We're looking through 13 tellurium-doped crystals for a substitution energy of 2.75 eV, with a tolerance of 0.10 eV. The substitution energy of each candidate is calculated with r2SCAN in VASP as we go. We can write down the change in volume per atom for each candidate, since earlier calculations already give it:

| candidate | crystal structure | defect | change in volume (%) |
|---|---|---|---|
| Cs2AgBiBr6 | Fm-3m | Te-doped, cell of 30 atoms | 1.50 |
| MgCd5S6 | P3m1 | Te-doped, cell of 36 atoms | 1.86 |
| Al3AsPN | P3m1 | Te-doped, cell of 24 atoms | 3.66 |
| K3BaSe2Cl | P4/mmm | Te-doped, cell of 28 atoms | 2.47 |
| Cs2IF | P4/mbm | Te-doped, cell of 32 atoms | 0.48 |
| CuI | zinc blende | Te-doped, cell of 32 atoms | -0.11 |
| Nb4CoP | P4/mcc | Te-doped, cell of 24 atoms | 3.44 |
| Nb2CS | P6_3/mmc | Te-doped, cell of 32 atoms | 2.43 |
| Sn | diamond | Te-doped, cell of 32 atoms | 1.82 |
| CdSiP2 | I-42d | Te-doped, cell of 32 atoms | 2.16 |
| Al3InSb2AsP | Pmm2 | Te-doped, cell of 32 atoms | 2.11 |
| Cd3Hg3Se5S | P3m1 | Te-doped, cell of 36 atoms | 1.10 |
| YBe2BrN2 | P-6m2 | Te-doped, cell of 24 atoms | 0.42 |

So for tellurium-doped crystals, earlier results say the change in volume per atom and the substitution energy mostly rise together. A larger change in volume per atom tends to mean a higher substitution energy, and we pick on that basis. Starting with Te-doped CuI, we get a substitution energy of 0.61 eV. This undershoots. The search turns to Te-doped K3BaSe2Cl, whose change in volume per atom is larger at 2.47 %. The result is 3.04 eV. Drawing a straight line through these two points, the target falls near a change in volume per atom of 2.16 %. Closest among the remaining crystals is Te-doped CdSiP2 (2.16 %), which gives 1.63 eV. From a straight line through the last two results, we'd want a change in volume per atom around 2.41 %. That points to Te-doped Nb2CS (2.43 %), with a result of 2.70 eV. So the search is over, since this crystal is the one being looked for.